Which pressure gives BP (zinc blende) a change in volume per atom of -3.12 %, within 0.20 %? Runs with LDA in Quantum ESPRESSO 7.5 settle it. Only 2, 4, 6 and 8 GPa are available as settings for the runs.

The first run, at 2 GPa, gives -1.11 %. Since the first run, at an extreme setting, came out too high, the search can only move in one direction. 4 GPa is next and yields -2.17 %. A straight line through the last two results points to roughly 5.8 GPa. We take 6 GPa, the nearest setting available, and get -3.17 %. That meets the target -3.12 % within the tolerance. Search complete after three runs.

Below are the runs described above, in order of execution.

```
pressure (GPa)  change in volume (%)
2                              -1.11
4                              -2.17
6                              -3.17
```